### Finding the biaxial strain in the (001) plane that gives Al8Cd2NiPt (P2/m) a target volume per atom

The task was to determine at which biaxial strain in the (001) plane Al8Cd2NiPt (P2/m) has a volume per atom of 18.18 Å³ to within 0.02 Å³. I answered it with PBEsol runs in VASP. I can only run calculations at the following settings: -0.75, 0, +0.75 and +1.5 %.

Starting point: 0 %, result 18.05 Å³.
At this point the result is too low. I know that stretching a crystal usually gives it more volume, so the next setting to try is +1.5 %. It gave 18.33 Å³.
From a straight line through the last two runs I expected the target near +0.70 %. The run at +0.75 %, the nearest setting, gave 18.18 Å³.
The result lies within the tolerance of the target, so no further runs are needed.